## Looking through crystals that contain rubidium for a target elastic constant C12

The question was which of 10 crystals that contain rubidium comes to an elastic constant C12 of 7 GPa, within 1 GPa. I calculated the elastic constant C12 one candidate at a time with MACE-MPA-0 in MACE.

The following table gives the volume per atom of all the candidates, as found in earlier calculations.

| candidate | volume per atom (Å³) |
|---|---|
| Rb6PbO5 (I4mm) | 22.5 |
| Rb4VS4 (P-43m) | 32.5 |
| Rb2AgI3 (P-3m1) | 42.4 |
| Rb4TiSe4 (P-43m) | 36.8 |
| RbMg2AsSe (I-4m2) | 32.6 |
| Rb3Cr2AgO8 (P-3m1) | 18.7 |
| RbAu3Se2 (P-3m1) | 31.7 |
| RbScSiO4 (P6_3) | 18.2 |
| Rb3K3Bi2 (P-6m2) | 49.8 |
| RbLaPb2O6 (P4/mmm) | 15.7 |

For crystals that contain rubidium, earlier results show the volume per atom and elastic constant C12 mostly move in opposite directions: where the volume per atom is larger, the elastic constant C12 is mostly lower. That guided the choice. To begin with I took Rb6PbO5, which gave 27 GPa. Since the result was above the target, I moved to Rb4TiSe4, with a larger volume per atom of 36.8 Å³, and got 7 GPa. That makes this crystal the one being looked for, and the search stops here.